This entry seeks, among 12 films with (100) faces, one with an ionisation energy of 4.80 eV, within 0.10 eV. The ionisation energy is calculated for one candidate at a time with PBE in VASP. The crystal structures had been relaxed with LDA before these calculations. Known values of the band gap from earlier calculations are collected for all candidates here.

| candidate | crystal structure | film | band gap (eV) |
|---|---|---|---|
| Ga3AsP2(100) | I-4m2 | 3.9 Å | 1.734 |
| Cs2TiIBrCl4(100) | I4mm | 11.1 Å | 1.377 |
| LiZrSiP(100) | P4/nmm | 3.5 Å | 0.383 |
| RbGaClF3(100) | – | 7 Å, Cl at the surface | 5.214 |
| RbGaHF3(100) | – | 7 Å, H at the surface | 6.044 |
| ZnO(100) | P4_2/mnm | 8.3 Å | 1.164 |
| Li2LuCl5(100) | I4/m | 12.1 Å | 3.423 |
| RbGaF4(100) | I-4m2 | 14.8 Å | 4.857 |
| Li2Bi2Se3S(100) | Imm2 | 14.0 Å | 0.770 |
| AlGaO3(100) | C2/m | 11.5 Å | 3.336 |
| Ga2S3(100) | Imm2 | 12.6 Å | 1.968 |
| Ge(100) | I4/mmm | 10.3 Å, H-capped | 0.716 |

Within films with (100) faces, earlier results link a larger band gap to a higher ionisation energy in most cases, which guides the choice of candidates.

1. The search opens with RbGaF4(100), whose ionisation energy comes out as 8.49 eV.
2. With the result too high, LiZrSiP(100) is chosen for its smaller band gap of 0.383 eV. It returns 3.74 eV.
3. A straight line through the last two results puts the target at a band gap of about 1.381 eV. Of the remaining candidates, Cs2TiIBrCl4(100) comes nearest (1.377 eV) and gives 6.10 eV.
4. On a straight line through the previous two results, the target falls at a band gap of about 0.829 eV. Next is Li2Bi2Se3S(100) (0.770 eV), giving 4.79 eV.

This is the crystal the search was looking for, found after four runs.